On the shear strain between [001] and [110] required for a given mean nearest-neighbour distance in CsPbBr3 (cubic perovskite)

At which shear strain between [001] and [110] does the mean nearest-neighbour distance of CsPbBr3 (cubic perovskite) reach 3.1717 Å, within 0.0008 Å? This was determined by PBEsol calculations in Quantum ESPRESSO. Calculations are available only at 0, +1.8, +3.6 and +5.4 %.

Starting at 0 %, the calculation returns 3.1824 Å.

With the first run at the outermost setting and its value too high, only settings on the opposite side are left to consider. The next run, at +1.8 %, gives 3.1771 Å.

The last two runs, joined by a straight line, point to approximately +3.6 %. At +3.6 %, the closest available setting, the value is 3.1720 Å.

This value meets the target within the tolerance, and the search is therefore complete.